### A crystal with a chosen estimated Vickers hardness among crystals of space group Cm that contain carbon

Among 8 crystals of space group Cm that contain carbon, we look for one with an estimated Vickers hardness of 17.4 GPa, within 0.5 GPa. Each candidate is calculated in turn with GFN1-xTB in tblite 0.8.0.

The candidates and their bulk moduli, as found in earlier calculations, are these:

| candidate | bulk modulus (GPa) |
|---|---|
| Si4Ge5Sn2C | 77.60 |
| Si4GeC5 | 196.62 |
| Si3Ge2SnC2 | 112.22 |
| Si3Ge3SnC | 94.65 |
| Si3SnC4 | 191.28 |
| Si4SnC5 | 194.93 |
| Si5Ge4SnC2 | 92.20 |
| Si5Ge2Sn2C | 88.31 |

The choice of candidate follows a pattern seen earlier for crystals of space group Cm that contain carbon. Where the bulk modulus is higher, the estimated Vickers hardness is mostly higher as well.

First comes Si4GeC5, whose estimated Vickers hardness is 19.9 GPa. The result is above the target. We turn to Si3SnC4, whose bulk modulus is lower at 191.28 GPa, and obtain 17.3 GPa. Its value matches the target of 17.4 GPa within the tolerance, so this is the crystal the search looked for.